Tuning the mean nearest-neighbour distance of Zn2SeS (P3m1) by biaxial strain in the (0001) plane

At which biaxial strain in the (0001) plane does the mean nearest-neighbour distance of Zn2SeS (P3m1) reach 2.379 Å, within 0.001 Å? Calculations with PBEsol in SIESTA 5.4.2 answer this. We can run at -0.8, 0, +0.8 and +1.6 %. No other settings are possible.

The search begins with a run at 0 %, which gives 2.365 Å. So far the result is too low. Since stretching a crystal usually moves its atoms apart, the next run uses +0.8 %. The result is 2.372 Å. The last two runs, joined by a straight line, hit the target near +1.60 %. The closest available setting is +1.6 %, which gives 2.379 Å. The tolerance is met, so the search ends. It took three runs in total.